Here is the question. Which of these 12 crystals that contain aluminium has a mean nearest-neighbour distance of 2.57 Å, within 0.03 Å? We calculate the mean nearest-neighbour distance one candidate at a time, with MS2 in GPAW. Before any run, we have the mean atomic mass of each candidate. It is listed below.

```json
[
  {"candidate": "AlGaB2N4", "structure": "Amm2", "mean atomic mass (u)": 22},
  {"candidate": "Al2RhRu", "structure": "Heusler", "mean atomic mass (u)": 64},
  {"candidate": "AlAs", "structure": "NiAs type", "mean atomic mass (u)": 51},
  {"candidate": "InAlSb2", "structure": "P-4m2", "mean atomic mass (u)": 96},
  {"candidate": "LiHfAlPd", "structure": "F-43m", "mean atomic mass (u)": 80},
  {"candidate": "AlRe3", "structure": "Fm-3m", "mean atomic mass (u)": 146},
  {"candidate": "GaAlN2", "structure": "P3m1", "mean atomic mass (u)": 31},
  {"candidate": "Al2Ga3InP3N3", "structure": "P31m", "mean atomic mass (u)": 43},
  {"candidate": "ScAlGaN3", "structure": "I4mm", "mean atomic mass (u)": 31},
  {"candidate": "Al4SeCN2", "structure": "I-42m", "mean atomic mass (u)": 28},
  {"candidate": "LiAlSi", "structure": "half-Heusler", "mean atomic mass (u)": 21},
  {"candidate": "Al4Ni", "structure": "C2/m", "mean atomic mass (u)": 33}
]
```

We can lean on earlier results for crystals that contain aluminium. In those, the mean nearest-neighbour distance is mostly larger where the mean atomic mass is higher. So we pick candidates with that in mind.

1. First up is LiHfAlPd, which gives 2.72 Å.
2. Above target. We go to Al2RhRu, with its lower mean atomic mass of 64 u, and get 2.58 Å.

That result falls inside the tolerance. The search ends here with this crystal, after two runs.